This search looked for a crystal among 12 crystals of three elements whose shear modulus was 39.09 GPa to within 2.00 GPa. Each candidate was calculated separately with PET-OMAD-S in UPET 0.3.1. Earlier calculations had already given volume per atom for every candidate. These values are listed below.

| candidate | volume per atom (Å³) |
|---|---|
| Al6BiSb5 (P-4m2) | 29.593 |
| InSbTe2 (R-3m) | 30.543 |
| BiAsO4 (I4_1/a) | 12.748 |
| Cd4P2Se (P-6m2) | 26.959 |
| Sr3CaSi8 (C222) | 21.513 |
| Al2InSb3 (I-4m2) | 30.817 |
| TiAl6W (P4/mmm) | 15.117 |
| ScAuO2 (R-3m) | 13.535 |
| Zn4Te3Se (P3m1) | 26.601 |
| KTlO2 (R-3m) | 15.577 |
| Zn3TeS2 (I-4m2) | 21.945 |
| YSc5N6 (C2/m) | 11.678 |

For crystals of three elements, earlier results indicated that shear modulus mostly fell as volume per atom rose, with a larger volume per atom giving a lower shear modulus. Candidates were chosen accordingly.

The first calculation, for Cd4P2Se, gave 10.54 GPa. The result was below the target, so the next candidate had a smaller volume per atom. This was Sr3CaSi8 (21.513 Å³), which gave 38.64 GPa. The tolerance was met with this crystal, and the search ended.